The pressure is varied until the maximum zone-centre phonon frequency without LO shift of Ge (diamond), calculated with PBEsol in VASP 6.6.1, lies within 2 cm⁻¹ of 320 cm⁻¹. Calculations are available only at 0, 2, 4 and 8 GPa.

At 4 GPa, the first run gives 304 cm⁻¹. This is too low, and one run does not show which way to go, so a second run follows at 8 GPa. It gives 319 cm⁻¹. The result is within the tolerance, and no further run is needed.